Target: a volume per atom of 48.16 Å³ for CsSnI3 (cubic perovskite), within 0.10 Å³. Calculations with r2SCAN in VASP 6.6.1 search over share of Sn replaced by Pb. Only the settings 0, 33.3, 66.7 and 100 % are available for runs.

The search starts at 66.7 % and gets 49.98 Å³. Too high so far. With a single run the direction is unknown, so 33.3 % is tried next: 49.07 Å³. Right direction, too short a step. The next run, at 0 %, gives 48.14 Å³. That meets the target of 48.16 Å³ within tolerance. The search stops here, after three runs.